The question here is which share of La replaced by Y gives La3TaO7 (Cmcm) a density of 6.91 g/cm³, within 0.04 g/cm³, and we settled it with MACE-MPA-0 calculations in MACE 0.3.16. The available runs are restricted to 0, 16.7, 66.7, 83.3 and 100 %, and intermediate settings were not computed.

The search began at 0 %, where the value is 7.03 g/cm³.

With the first run at an extreme setting giving too high a value, there was only one way to go, and 66.7 % was run next, giving 6.55 g/cm³.

A straight line through the last two runs reaches the target at about 17 %. The nearest available setting is 16.7 %, which gives 6.90 g/cm³.

The target, 6.91 g/cm³, is thus reached within the tolerance after three runs, and the search ends.